## Finding the pressure that gives K2LaCuCl6 (Fm-3m) the right density

The aim here is to find the pressure at which the density of K2LaCuCl6 (Fm-3m) reaches 2.945 g/cm³, within 0.030 g/cm³. Calculations with PET-OMAD-S in UPET provide the answer. Runs are available at 0, 2, 4, 6 and 8 GPa and at no other settings.

The first run, at 6 GPa, gives 3.363 g/cm³. So far the result is too high. Physics offers a guide here: pressure raises the density. Following that hint, the next run uses 4 GPa and yields 3.251 g/cm³. A straight line through the last two runs reaches the target at about -1.5 GPa. The nearest available setting is 0 GPa, which gives 2.952 g/cm³. This result is close enough to the target of 2.945 g/cm³, and the search stops.

Gathered in one place, the runs look like this, listed from first to last.

```
pressure (GPa)	density (g/cm³)
6	3.363
4	3.251
0	2.952
```